**Search over biaxial strain in the (0001) plane for a chosen in-plane stress in MgZnSe2 (P3m1)**

Runs with PBEsol in Quantum ESPRESSO are used to find the biaxial strain in the (0001) plane at which MgZnSe2 (P3m1) has an in-plane stress of -0.7 GPa, to within 0.2 GPa. Calculations are available only at the following settings: -1.6, -0.8, +0.8 and +1.6 %.

The first run, at +0.8 %, gives 0.7 GPa.

The next run uses -0.8 % and gives -0.7 GPa. This choice follows from the value so far being too high, since more stretching needs more tensile stress.

This value is acceptable, being within the tolerance, and the search concludes with two runs in all.